Our task is to find, among 10 crystals of four elements, a crystal with a maximum zone-centre phonon frequency without LO shift of 856.7 cm⁻¹, within 10.0 cm⁻¹. Each candidate is calculated in turn with SevenNet-l3i5, using SevenNet 0.13.0.

Before starting, we list the volume per atom of each candidate, which is known from earlier calculations.

```
candidate          volume per atom (Å³)
Ba2ZrPbO6 (I4/m)                 15.849
HfMo2CN2 (I4/mmm)                11.076
ZnCr4SiC2 (P-6m2)                10.880
ZrHfTa2O8 (P-4m2)                11.224
Ca2NbSnO6 (Pmm2)                 13.845
Ba2VInO6 (Fm-3m)                 13.965
BaSrHf2O6 (I-42m)                14.404
Mn2HgTe2Se (P3m1)                31.051
SiGePbS6 (P2)                    33.532
CrWCN (P3m1)                      9.516
```

Since earlier results for crystals of four elements mostly pair a larger volume per atom with a lower maximum zone-centre phonon frequency without LO shift, we can use the volume per atom to steer the search among these candidates. Our first choice is BaSrHf2O6, for which we obtain 790.4 cm⁻¹. To raise the result, a candidate with a smaller volume per atom is selected: HfMo2CN2 (11.076 Å³), giving 862.4 cm⁻¹. The result lies close enough to the target of 856.7 cm⁻¹, and this crystal is therefore the one sought.